We want to find the biaxial strain in the (0001) plane at which Ga2SbP (R3m) has a mean nearest-neighbour distance of 2.463 Å, to within 0.001 Å, using PBE calculations in VASP. Calculations are available only at the following settings: -0.5, 0, +0.5 and +1 %.

The search opens with a run at 0 %, which gives 2.465 Å. With the result too high, we can rely on a simple physical fact: stretching a crystal usually moves its atoms apart. The setting that this suggests next is −0.5 %, and it gives 2.460 Å. Between −0.5 % and 0 % the result passes through 2.463 Å, but no available setting lies close enough to it. The best we can offer is 0 %, which gives 2.465 Å. If the results change linearly between the two settings, the target would be met at about −0.20 %.